# Choosing the pressure that gives GeSb2Se4 (I-4m2) its target mean nearest-neighbour distance

Which pressure gives GeSb2Se4 (I-4m2) a mean nearest-neighbour distance of 2.838 Å, within 0.001 Å? Runs with PBE in CP2K settle this. Calculations can only be run at the following settings: 0, 0.5, 1 and 1.5 GPa.

At 1.5 GPa the result is 2.823 Å.

So far the result is too low, and pressure usually brings the atoms closer together. This points to 0.5 GPa, where we obtain 2.838 Å. This meets the target: at 0.5 GPa the value is 2.838 Å, against 2.838 Å, after two runs.